# Identifying a crystal with a specified bulk modulus among crystals of space group R3m

A search was undertaken among 15 crystals of space group R3m for a bulk modulus of 90.63 GPa, within 6.00 GPa. Candidates are treated individually, with PET-OMat-S in UPET. The mean nearest-neighbour distance of each candidate is known from earlier calculations and is listed below.

| candidate | mean nearest-neighbour distance (Å) |
|---|---|
| Mg5TeSe2S2 | 2.54 |
| GePbTeS | 2.85 |
| TiCrSiC | 2.16 |
| Zn3Hg5Se7S | 2.58 |
| BaNiIr2 | 2.65 |
| Al5Sb3As2 | 2.58 |
| TiMoHN | 2.10 |
| AgSbS2 | 2.59 |
| Cd8Te3Se4S | 2.69 |
| GaInSbP | 2.56 |
| In5Sb2As2P | 2.69 |
| Si4Ge5Sn | 2.44 |
| FeCo3Ni | 2.48 |
| NaBiSeS | 2.91 |
| Co3Ni2Pd2 | 2.53 |

Within crystals of space group R3m, earlier results suggest that the bulk modulus is mostly lower where the mean nearest-neighbour distance is larger. The candidates are chosen with this in mind.

The first candidate is NaBiSeS, whose bulk modulus comes out as 37.59 GPa. As the value is too low, the search moved to a smaller mean nearest-neighbour distance, taking Cd8Te3Se4S (2.69 Å). The outcome was 40.16 GPa. The result lies below the target. Accordingly, Co3Ni2Pd2 was selected, whose mean nearest-neighbour distance of 2.53 Å is smaller. Its calculation yielded 186.24 GPa. The last two results, taken on a straight line, point to a mean nearest-neighbour distance of approximately 2.63 Å. This is best matched among the remaining crystals by BaNiIr2, with 2.65 Å. The result was 87.64 GPa. BaNiIr2, with a result of 87.64 GPa, fulfils the target, and the search is complete.